Target for LaCN2Cl (P2_1/m): a mean nearest-neighbour distance of 1.8430 Å, within 0.0010 Å. I change the biaxial strain in the (001) plane and calculate each setting with revTPSS in VASP. Runs are possible at -3.6, -2.4, -1.2 and 0 % and at no other setting.

I started at 0 % and got 1.8563 Å. The current value is too high, and stretching a crystal usually moves its atoms apart. That points me to -1.2 %, which came out at 1.8497 Å. The linear estimate from the last two runs is about -2.4 %. I used -2.4 %, the closest setting, and got 1.8431 Å. That matches 1.8430 Å within tolerance. Done.